Pressure and the mean nearest-neighbour distance of Zr2Sn2SeS7 (P3m1)

The task is to find the pressure that brings the mean nearest-neighbour distance of Zr2Sn2SeS7 (P3m1) to 2.567 Å. A deviation of up to 0.001 Å is accepted. We use r2SCAN+rVV10 in VASP 6.6.1. The available settings are 0, 0.5, 1 and 2 GPa. No others can be used.

At 1 GPa, the first run yields 2.572 Å. A value that is too high calls for a change of setting. Since pressure usually brings the atoms closer together, the change went toward 2 GPa. This gave 2.566 Å. This is close enough to the target of 2.567 Å. The search stops here. The runs suggest, by interpolation, that 2.567 Å is reached exactly at about 1.833 GPa.